This part of the report searches for the thickness of a film with (110) faces that gives Al3Cu (P4/mmm) a surface energy of 0.668 J/m², within 0.003 J/m², based on calculations with SevenNet-0 in SevenNet. Only the settings 3.9, 5.9, 7.9 and 9.8 Å were available for the runs.

The search begins at 7.9 Å, where the result is 0.675 J/m². This is too high, and one run alone does not show which way to go, so a second run was made at 5.9 Å, which gives 0.770 J/m².

The previous step went the wrong way, and so the next run at 9.8 Å, on the other side, gives 0.668 J/m². As this falls within the allowed deviation from 0.668 J/m², the search stopped here, having taken three runs in total.